The aim here is to identify, among 10 crystals of space group P3m1, a crystal whose minimum optical phonon frequency equals 24.6 cm⁻¹ within 2.0 cm⁻¹. Candidates are calculated one after another with CHGNet 0.3.0 in the chgnet package. The table below gives the mean atomic mass of every candidate, which is known in advance.

| candidate | mean atomic mass (u) |
|---|---|
| MgZn2O3 | 34 |
| FeCuSO | 42 |
| Si3Sn | 51 |
| In2PN | 69 |
| Mg5CoO6 | 23 |
| GaInSbAs | 95 |
| AlGa2P3 | 43 |
| Cd2AsCl | 84 |
| Ga2AsP | 61 |
| Al2SbP | 52 |

For crystals of space group P3m1, earlier results suggest that a higher mean atomic mass usually accompanies a lower minimum optical phonon frequency, and the candidates are chosen with this in mind. The search begins with Ga2AsP, whose minimum optical phonon frequency is calculated to be 58.4 cm⁻¹. To lower the result, the search moves to a higher mean atomic mass, selecting GaInSbAs (95 u). The value obtained is 23.1 cm⁻¹. This crystal is therefore the one sought, and the search ends.